**Picking one of the crystals that contain oxygen by its band gap**

We have 13 crystals that contain oxygen to choose from. We want one with a band gap of 4.04 eV, give or take 0.20 eV. Each candidate is calculated in turn with WC in GPAW. The geometry of each crystal was relaxed earlier, using PBE. For each candidate we already know the mean atomic mass. The table lists it.

| candidate | mean atomic mass (u) |
|---|---|
| Ag2O3 (Fdd2) | 53 |
| Sr2LaNbO6 (P4/mmm) | 50 |
| ZrTiPb2O6 (P4mm) | 65 |
| Sr2ZrNbO6 (P4/mmm) | 46 |
| Rb3NbO8 (I-42m) | 40 |
| SiO2 (P6_222) | 20 |
| MgH4Cl2O2 (C2/m) | 15 |
| SiGeO4 (P2_1) | 27 |
| ZrTiPb2O6 (Imm2) | 65 |
| LaLuY2O6 (P3m1) | 59 |
| GaSbO4 (P3_121) | 43 |
| TaNO (P2_1/c) | 70 |
| Ca2ZrHfO6 (R3m) | 45 |

We can lean on earlier results for crystals that contain oxygen. In those, crystals with a higher mean atomic mass mostly had a smaller band gap. The choice follows this trend.

The first candidate is Sr2ZrNbO6. Its band gap comes out as 0.00 eV. The result is too low. We move to a lower mean atomic mass and take MgH4Cl2O2 (15 u). It gives 5.41 eV. From the last two results, a straight line points to a mean atomic mass of roughly 23 u. We take SiO2, with 20 u, as the closest. It gives 5.77 eV. For SiO2, the value went the wrong way. The rule of thumb did not hold here. The mean atomic mass is only part of the story, so we continue. We are above the target. So we look for a higher mean atomic mass. Rb3NbO8, at 40 u, gives 2.78 eV. Draw a straight line through the last two results. It reaches the target near a mean atomic mass of 32 u. The closest remaining candidate is SiGeO4 (27 u), and it gives 4.02 eV. The search is over after five runs: this crystal is the one we were looking for.